For AlGa2P3 (I-4m2), the task is to find the share of P replaced by As at which the density comes to 4.01 g/cm³, give or take 0.06 g/cm³. The runs were done with PBEsol in VASP 6.6.1. Since the calculations can only be done at 0, 33.3, 50, 83.3 and 100 %, the question really comes down to which of these settings gets closest.

Starting at 50 %, the value is 4.20 g/cm³. That lies above the target, and from one run there is no way to know the right direction. So I checked 100 %, and it gives 4.75 g/cm³. A linear estimate from the last two runs suggests 33 %. I ran the nearest available setting, 33.3 %, and got 3.99 g/cm³. That is within the tolerance, so the search stops here.